We sought the biaxial strain in the (0001) plane at which YSc2In2N5 (R3m) had a band gap of 1.13 eV, within 0.02 eV, and answered the question with PBE in Quantum ESPRESSO. Calculations could be performed at -3, -1.5, 0, +1.5 and +3 %, and at these settings alone.

A first run was made at 0 %. It gave 1.27 eV. As the result lay above the target and the direction was not yet known, a second run was made at +3 %. This gave 1.35 eV. The last step had gone the wrong way, so the next run was made on the other side, at −1.5 %. It gave 1.12 eV. This lay within the tolerance of the target, and the search ended there after three runs.